We are looking for a crystal among 13 crystals of the CsCl type with a shear modulus of 19.7 GPa, give or take 4.0 GPa. Each candidate is calculated in turn with PET-OMat-S in UPET.

We start from the volume per atom of the candidates, which earlier calculations have already provided.

```
candidate  volume per atom (Å³)
LaIn                     31.076
AlRu                     13.569
YCu                      20.908
RuSi                     12.653
MnFe                     11.085
CeMg                     27.983
YHg                      25.849
AlIr                     13.694
ScAl                     19.320
ScRu                     16.561
AgPb                     24.504
ZrRu                     17.496
CoGe                     12.534
```

Earlier results for crystals of the CsCl type show that those with a larger volume per atom mostly have a lower shear modulus. We use that to pick the next candidate. First up is AlRu, with a shear modulus of 95.8 GPa. That is too high, so we pick a crystal with a larger volume per atom next: YHg, whose volume per atom is 25.849 Å³. It gives 26.2 GPa. Drawing a straight line through the last two points, the target should be near a volume per atom of 26.996 Å³. We take CeMg (27.983 Å³), the nearest one left, and get 18.7 GPa. This one is close enough to 19.7 GPa: CeMg gives 18.7 GPa. That makes three runs altogether.